At which biaxial strain in the (010) plane does the density of Sc2ZrAs2Se2 (Pmmm) reach 4.833 g/cm³, within 0.020 g/cm³? We answer this with PET-OMat-S calculations in UPET. Only the settings 0, +1.5, +3 and +4.5 % are available for runs.

A first run at 0 % returns 5.081 g/cm³. The value so far is too high. Since stretching a crystal usually lowers its density, the search moves to +3 %, which gives 4.838 g/cm³. The result matches the target of 4.833 g/cm³ within the tolerance, and the search stops after two runs.